Finding a crystal with a wanted lattice parameter a among crystals of the CsCl type

This search goes through 14 crystals of the CsCl type to find one with a lattice parameter a of 3.2807 Å, within 0.0200 Å. The lattice parameter a is calculated with r2SCAN in GPAW 26.7.0, one candidate at a time. Before starting, here is the mean atomic mass of each candidate, which is already known.

| candidate | mean atomic mass (u) |
|---|---|
| LiCd | 59.67 |
| ZnIn | 90.10 |
| LuHg | 187.78 |
| CoGe | 65.78 |
| VCo | 54.94 |
| TiSi | 37.98 |
| TiPt | 121.47 |
| AlNi | 42.84 |
| HfPd | 142.46 |
| AlPt | 111.03 |
| TiAu | 122.42 |
| AlPd | 66.70 |
| NiO | 37.35 |
| ZnAg | 86.62 |

What do earlier results for crystals of the CsCl type tell us? Mostly, a higher mean atomic mass goes together with a larger lattice parameter a, and we will let this guide the choice.

The first candidate is LuHg, and its lattice parameter a comes out as 3.6241 Å.

The value lies above the target. A crystal with a lower mean atomic mass is therefore next: TiAu, whose mean atomic mass is 122.42 u. It gives 3.2617 Å.

That value is close enough to the target of 3.2807 Å, and this crystal is the one the search was after. It took two runs.